**Tuning the pressure to reach a chosen lattice parameter b in LiTa2AgS6 (Cmmm)**

The goal is a lattice parameter b of 9.07 Å for LiTa2AgS6 (Cmmm), within 0.01 Å. We look for the pressure that gives it. The runs use rev-vdW-DF2 in CP2K. There are runs at 0, 1.5, 3, 4.5 and 6 GPa. Those are the only settings we can use.

The first run is at 0 GPa. It gives 9.20 Å. Right now we are too high. From physics, pressure usually shortens the lattice parameters. So the next run should use 3 GPa. That run gives 9.07 Å. This is close enough to 9.07 Å. We are done, after two runs.